## Searching single layers that contain carbon for one with the wanted electron affinity

I went looking among 10 single layers that contain carbon for one with an electron affinity of 3.034 eV (tolerance 0.070 eV), running GPAW 26.7.0 with PBEsol on one candidate after another.

I already had the band gap of every candidate from previous calculations, listed below.

| candidate | band gap (eV) |
|---|---|
| Ge3SnC4 | 2.08 |
| VPC2 | 0.33 |
| SiGe10P12C | 1.21 |
| GeSnC2 | 1.72 |
| GeC | 2.09 |
| Si5C3 | 1.29 |
| WSeC | 0.00 |
| GeSn3C4 | 1.36 |
| Si3C5 | 1.40 |
| SnC | 1.15 |

For single layers that contain carbon, previous results suggest that a larger band gap tends to mean a smaller electron affinity, and I picked candidates accordingly.

I began with VPC2 and found an electron affinity of 5.987 eV. The result exceeded the target, and a candidate with a larger band gap was chosen, GeC at 2.09 eV. This gave 2.835 eV. A straight line through the last two results puts the target at a band gap of about 1.98 eV. Of the crystals left, Ge3SnC4 comes nearest (2.08 eV), and it gave 2.758 eV. Ge3SnC4 moved the result away from the target despite its band gap, which shows that band gap isn't the whole story. The search went on from there. As the last result was too low, the search moved to a smaller band gap and took Si3C5 (1.40 eV), giving 3.547 eV. Joining the last two results with a straight line, I expected the target at a band gap of roughly 1.84 eV. So I took GeSnC2 (1.72 eV) and got 3.039 eV. GeSnC2 comes out at 3.039 eV, so the search ended there, after five runs in all.